The aim is to find, among 11 crystals that contain cobalt, one whose net spin moment per atom equals 1.0 μB within 0.1 μB. Candidates are calculated one at a time with r2SCAN, using the unnamed code. All structures used here were relaxed beforehand with PBE. Earlier calculations provide the density of states near the Fermi level of each candidate, listed as follows.

```
candidate          DOS within 0.2 eV of the Fermi level (states/eV per atom)
Co2NiRu3 (P4/mmm)                                                      1.093
CoAu (P4/mmm)                                                          0.511
TiAl2CoPt2 (Amm2)                                                      0.506
CrCoSi2 (P2_1)                                                         0.476
MnFe2Co (Imm2)                                                         0.700
Fe2Co5 (C2/m)                                                          0.656
Co3Ge2 (P-6m2)                                                         0.884
Co3Ag3Sn2 (R-3m)                                                       0.620
Co3Mo (P6_3/mmc)                                                       0.670
Zr2VCoH6 (Amm2)                                                        0.295
CoSi (CsCl type)                                                       0.259
```

Among crystals that contain cobalt, a higher density of states near the Fermi level mostly goes with a larger net spin moment per atom, according to earlier results. The search uses this trend.

As the first candidate, CrCoSi2 has a net spin moment per atom of 0.2 μB. This is below the target, so a crystal with a higher density of states near the Fermi level is next: MnFe2Co, with 0.700 states/eV per atom. It gives 2.6 μB. From the last two results, a linear estimate suggests a density of states near the Fermi level of about 0.551 states/eV per atom. Among the remaining crystals, CoAu (0.511 states/eV per atom) is closest, and its value is 1.0 μB. It is the crystal that was looked for, and the search ends here.